## The biaxial strain in the (001) plane needed for a chosen in-plane stress in WMoO6 (Fm-3m)

Target: an in-plane stress of -16.4 GPa for WMoO6 (Fm-3m), with a tolerance of 1.0 GPa. We vary the biaxial strain in the (001) plane and calculate each case with PBE in CP2K. The available runs are at -2.4, -1.2, +1.2 and +2.4 % only.

The first run, at -1.2 %, gives -7.9 GPa.

The current value is too high, and more stretching needs more tensile stress. So the next run uses -2.4 %. The result is -17.0 GPa. That lands within the tolerance around the target -16.4 GPa, and we stop.